**A screen of films with (11-20) faces by electron affinity**

The runs below search 12 films with (11-20) faces for one whose electron affinity is 3.09 eV, allowing 0.06 eV either way. Each run covers one candidate and uses LDA in CP2K. Structural relaxation was done beforehand with PBEsol, and the values here were calculated on those structures.

Previous calculations provide the band gap of each candidate. They are summarised in the table below.

| candidate | crystal structure | film | band gap (eV) |
|---|---|---|---|
| AlGa2InSb4(11-20) | P3m1 | 8.8 Å | 0.94 |
| AlGaPN(11-20) | P3m1 | 5.2 Å | 1.11 |
| GaInAsN(11-20) | P3m1 | 3.8 Å | 1.73 |
| Pb5TeSeS3(11-20) | R3m | 4.3 Å | 1.45 |
| Si2GeSn(11-20) | P3m1 | 8.1 Å, H-capped | 1.37 |
| Al3In2As5(11-20) | R3m | 8.3 Å | 1.13 |
| CuH(11-20) | wurtzite | 7.1 Å | 0.73 |
| Mg3ZnO4(11-20) | R-3m | 4.5 Å | 0.44 |
| GaIn2As2P(11-20) | P3m1 | 6.2 Å | 0.36 |
| AlGa2N3(11-20) | P3m1 | 4.7 Å | 1.32 |
| Zn5Te3S2(11-20) | R3m | 4.1 Å | 2.68 |
| GaInCu2O4(11-20) | P-3m1 | 4.7 Å | 0.26 |

Within films with (11-20) faces, previous results show an opposite trend between the two properties: as the band gap increases, the electron affinity mostly decreases. The next candidate is chosen with this in mind.

The search begins with CuH(11-20), which gives 4.13 eV. Too high, so the next choice is GaInAsN(11-20), whose band gap is larger (1.73 eV). The result is 3.77 eV. The last result is too high, so a crystal with a larger band gap is next: Zn5Te3S2(11-20), whose band gap is 2.68 eV. It gives 3.06 eV. The search stops here, since this crystal is the one that was looked for.